Using r2SCAN+rVV10 in the unnamed code, we compute the density of 10 crystals that contain gallium one by one until a candidate reaches 5.566 g/cm³ within 0.100 g/cm³.

All candidates come with a known mean atomic mass, given in the following table.

\begin{tabular}{lrr}
\hline
candidate & structure & mean atomic mass (u) \\
\hline
GaAgO2 & R-3m & 52.40 \\
Ga3SbAsP & Imm2 & 72.80 \\
Ga5As3P2 & R3m & 63.53 \\
GaB2As2P & Amm2 & 45.36 \\
GaInSeS & P-6m2 & 73.89 \\
TiGaCl6 & R3 & 41.29 \\
Ga2Cu2Se3S & C2 & 66.94 \\
GaAu5P & P4/mmm & 155.08 \\
Al4Ga2Sb3N3 & P3m1 & 54.56 \\
GaIn2Sb2As & P3m1 & 102.97 \\
\hline
\end{tabular}

Earlier results for crystals that contain gallium show that those with a higher mean atomic mass mostly have a higher density, and this guides the choice of candidates. For GaInSeS, the first candidate, the calculation gives 4.836 g/cm³. This is too low, so we turn to a crystal with a higher mean atomic mass: GaIn2Sb2As, with a mean atomic mass of 102.97 u, gives 5.617 g/cm³. This crystal fulfils the criterion, which concludes the search.